Which of 12 crystals that contain caesium has a band gap of 5.7 eV, within 0.1 eV? To find out, I calculated the band gap for one candidate at a time. I used r2SCAN in GPAW. The next table shows one value per candidate. It is the formation energy, taken from earlier calculations.

| candidate | structure | formation energy (eV/atom) |
|---|---|---|
| Cs4Cd3PbBr12 | Im-3m | -1.599 |
| CsKMgSe2 | P-4m2 | -1.026 |
| CsKI2 | P-3m1 | -1.848 |
| CsPbF3 | cubic perovskite | -2.693 |
| CsCu3S2 | P-3m1 | -0.637 |
| Cs2LiVS4 | Fddd | -1.446 |
| Cs3AuGe4 | Pmmn | -0.345 |
| Cs4Te3Se3 | P1 | -0.996 |
| CsGeI3 | Pnma | -1.066 |
| Cs2TiAg2Te4 | P4_2/mcm | -0.890 |
| CsKF2 | P4/mmm | -2.822 |
| Cs2PtC2 | P-3m1 | -0.223 |

Among crystals that contain caesium, a higher formation energy mostly goes with a smaller band gap. This is known from earlier results. It helps us choose the next candidate. The first candidate is Cs2TiAg2Te4. Its band gap comes out as 1.2 eV. The value lies below the target. A crystal with a lower formation energy is therefore next. This is CsKF2, at -2.822 eV/atom. The result is 5.7 eV. The result lies within the tolerance. This crystal is the answer, found after two runs.